Question: which biaxial strain in the (0001) plane gives BaTiTe3 (P6_3/mmc) a mean nearest-neighbour distance of 2.980 Å, within 0.002 Å? It is answered by runs with r2SCAN in VASP. Only the following settings are available: -2, -1, 0, +1 and +2 %.

To begin, -2 % is tried, giving 2.968 Å.

So far the result is too low, and stretching a crystal usually moves its atoms apart. This points to 0 % as the next setting. It gives 2.990 Å.

The straight line through the last two points meets the target near -0.9 %. Next, then, is -1 %, with 2.979 Å.

That result is close enough to the target of 2.980 Å, and the search stops after three runs.

All runs described above are listed below in the order in which they were made.

| strain (%) | mean nearest-neighbour distance (Å) |
|---|---|
| -2 | 2.968 |
| 0 | 2.990 |
| -1 | 2.979 |